The aim was to find the biaxial strain in the (010) plane at which Ga3InO6 (Cm) attained a band gap of 1.14 eV within 0.02 eV. Calculations were performed with PBE in CP2K. Only the settings 0, +1.5, +3 and +4.5 % were available for the calculations.

We started at 0 % and obtained 1.58 eV. With the first result too high at an end of the available range, all remaining candidates lay on a single side. +3 % was tried next and gave 1.28 eV. A straight line through the last two runs reached the target at about +4.4 %. The nearest available setting, +4.5 %, gave 1.14 eV. The target of 1.14 eV was thus met within the tolerance, and no further runs were made.